**Identifying a crystal with a set effective hole mass among crystals of four elements**

The aim is an effective hole mass of 1.187 mₑ (within 0.040 mₑ) among 8 crystals of four elements. AM05 calculations in VASP 6.6.1 treat one candidate at a time. Before the present calculations, each structure was relaxed with r2SCAN.

Earlier calculations give the minimum direct gap of each candidate, as listed below.

```
candidate          minimum direct gap (eV)
CsLuBr2Cl2 (R3m)                     4.372
SrHfAl2O6 (I-42m)                    3.235
AlGa2In2P5 (R3m)                     0.896
SrTiAl2O6 (I-42m)                    1.624
SrZrAl2O6 (I-42m)                    2.808
AlInBP3 (Cm)                         0.717
AlCdNO (Pmc2_1)                      1.565
YSc4GaN6 (Cm)                        0.363
```

Within crystals of four elements, previous results link a larger minimum direct gap mostly to a larger effective hole mass. The next candidate is chosen with this in mind.

For AlGa2In2P5, the first candidate, the calculated effective hole mass is 0.218 mₑ.

Next is SrHfAl2O6, whose minimum direct gap of 3.235 eV is larger. Its result is 0.983 mₑ.

A larger minimum direct gap is needed, and CsLuBr2Cl2 (4.372 eV) is calculated next, returning 1.787 mₑ.

Combining the completed calculations with the search criterion places the minimum direct gap of the sought crystal between 3.235 eV and 4.372 eV. None of the untested candidates lies within this window. Among the crystals computed so far, SrHfAl2O6 came closest, with 0.983 mₑ.